# Solution sheet: biaxial strain in the (100) plane and the mean nearest-neighbour distance of SiGeN2O (P2_1)

For SiGeN2O (P2_1), the mean nearest-neighbour distance should be 1.689 Å, within 0.001 Å. Which biaxial strain in the (100) plane gives this? LDA calculations in Quantum ESPRESSO are used to find out. The available settings are -2, -1, 0, +1 and +2 %, and no others.

The first run is at 0 %. It gives 1.687 Å. So far the value is too low. Since stretching a crystal usually moves its atoms apart, we move to +1 %. The result is 1.689 Å. This meets the target 1.689 Å. No further runs are needed.